We ask at which pressure the density of ZnCu (CsCl type) reaches 8.718 g/cm³, within 0.030 g/cm³, and answer this with PBE calculations in Quantum ESPRESSO. Runs are available at 0, 2.5, 5, 7.5 and 10 GPa and at no other settings.

Our first calculation was done at 0 GPa. It yields 8.261 g/cm³.

The value so far is too low. Since pressure raises the density, the next run moved to 5 GPa, which gave 8.582 g/cm³.

Following a straight line through the two most recent runs, we expect the target around 7.1 GPa. At 7.5 GPa, the nearest available setting, we obtain 8.726 g/cm³.

The result falls within the tolerance, so this setting is the one we keep.